At which biaxial strain in the (001) plane does HfCo2Si2 (I4/mmm) have a density of states near the Fermi level of 0.461 states/eV per atom, within 0.007 states/eV per atom? To be answered by PBEsol calculations in VASP 6.6.1. Runs are available only at -1.6, -0.8, 0, +0.8 and +1.6 %.

At 0 %: 0.505 states/eV per atom. Too high. One run does not show the direction, so a second run at -1.6 %: 0.438 states/eV per atom. From a linear fit to the last two runs, target near -1.05 %. Closest setting -0.8 % gives 0.466 states/eV per atom. That meets the tolerance. No further runs needed.

The runs so far are listed below in chronological order.

```
strain (%)  DOS within 0.2 eV of the Fermi level (states/eV per atom)
0                                                               0.505
-1.6                                                            0.438
-0.8                                                            0.466
```